# Finding a target transverse speed of sound in crystals of space group F222 that contain germanium

The task is to find, among 9 crystals of space group F222 that contain germanium, a crystal with a transverse speed of sound of 3.659 km/s, give or take 0.040 km/s. We compute the candidates one by one with PET-MAD-S 1.6 in UPET. The table lists the volume per atom of each candidate from earlier calculations.

| candidate | volume per atom (Å³) |
|---|---|
| ZrNbGe4 | 17.109 |
| HfTiSi2Ge2 | 15.943 |
| TiMoSi2Ge2 | 14.362 |
| TiNbSi2Ge2 | 15.115 |
| TiVSi2Ge2 | 14.088 |
| TaNbGe4 | 16.059 |
| HfNbGe4 | 16.775 |
| ZrTiSi2Ge2 | 16.270 |
| TiTaSi2Ge2 | 14.995 |

Earlier results for crystals of space group F222 that contain germanium show that a larger volume per atom mostly goes with a lower transverse speed of sound. This guides the choice.

We start with TiNbSi2Ge2, which gives 4.126 km/s.

This is too high, so we pick a crystal with a larger volume per atom: ZrTiSi2Ge2, at 16.270 Å³. It gives 3.677 km/s.

This crystal fits, and the search is done after two runs.